Using HSE06 in VASP, the minimum direct gap was calculated for one candidate at a time, to find which of 9 crystals that contain lead reaches 0.92 eV, within 0.10 eV. Structures were relaxed with PBE first, and the properties were then calculated on those fixed structures with a different method. We already know the mean atomic mass for all candidates, as shown below.

```
candidate   structure  mean atomic mass (u)
Pb3SeS2         P-3m1                   127
SrZr3Pb2O9     P4/mmm                    61
Pb5Se4S          Immm                   138
CsPbCl3        I4/mcm                    89
Pb4Te3Se         R-3m                   161
Sn4PbTe5       I4/mmm                   132
Pb5Te2S3        I-4m2                   139
HgPbTeS           R3m                   142
PbZrO3           Amm2                    69
```

Within crystals that contain lead, the mean atomic mass and the minimum direct gap have mostly moved in opposite directions in earlier results: a higher mean atomic mass, a smaller minimum direct gap. That helps decide where to look.

1. The first candidate is CsPbCl3, whose minimum direct gap comes out at 3.15 eV.
2. Too high, so we looked for a higher mean atomic mass. The choice is HgPbTeS, whose mean atomic mass is 142 u, and the result is 0.56 eV.
3. That is too low, so a crystal with a lower mean atomic mass comes next: Sn4PbTe5, with a mean atomic mass of 132 u. It gives 0.41 eV.
4. The result for Sn4PbTe5 moved away from the target, against the rule of thumb, so the mean atomic mass is not all that matters. The search continues. Since the value is too low, the next candidate should have a lower mean atomic mass. That is Pb3SeS2, at 127 u, and it yields 0.91 eV.

This crystal is the one we were looking for, so the search stops here.